Among 11 crystals of space group P-43m, one with a mean nearest-neighbour distance of 1.92 Å, within 0.03 Å, was searched for by calculating candidates one by one with PBEsol in VASP.

Already known for all candidates, the mean atomic mass is shown below.

| candidate | mean atomic mass (u) |
|---|---|
| Zn3BeS4 | 41.7 |
| Ca4H7F | 15.5 |
| Sr4GeBr4 | 82.5 |
| Zn4Te3S | 84.5 |
| MgZn3Se4 | 67.0 |
| ScCoTe | 77.2 |
| TaCu3Te4 | 110.2 |
| Na3CaLuSe4 | 66.7 |
| Hf4Ni4GeSn3 | 114.8 |
| Zr3GeO8 | 39.5 |
| Li4BrN | 20.3 |

Among crystals of space group P-43m, a higher mean atomic mass has mostly gone with a larger mean nearest-neighbour distance in earlier results. The search was guided by this relation.

We began with Zn4Te3S, whose mean nearest-neighbour distance comes out as 2.47 Å. With the value above the target, we turned to Li4BrN, whose mean atomic mass is lower at 20.3 u, giving 1.92 Å. With this result within the tolerance, the crystal meets the target of 1.92 Å, and no further candidates were examined.